The question here is which pressure brings the minimum direct gap of Li2NbBiO6 (P4/m) to 0.95 eV within 0.01 eV, and we address it with r2SCAN+SOC in the unnamed plane-wave code. Runs were possible at 0, 4, 8 and 16 GPa and at no other settings, which limits the question to these points.

We begin at 0 GPa, which yields 0.65 eV. With the first run at a limit of the range and its value too low, the search could move in one direction only. It turned next to 8 GPa, and the result was 0.81 eV.

A straight line through the last two runs reaches the target at about 15.0 GPa. The nearest available setting is 16 GPa, which gives 0.95 eV. The search ends at 16 GPa, where the result of 0.95 eV meets the target of 0.95 eV, after three runs.